At which share of Hg replaced by Cd does the volume per atom of CaHg (CsCl type) reach 25.78 Å³, within 0.05 Å³? Calculations with PBEsol in VASP answer this. Runs are possible only at 0, 33.3, 66.7 and 100 %.

At 33.3 %, the first calculation gives 26.09 Å³. The result lies above the target, and a single run gives no direction. The run at 0 % gives 25.81 Å³. This is within the tolerance, so the search ends.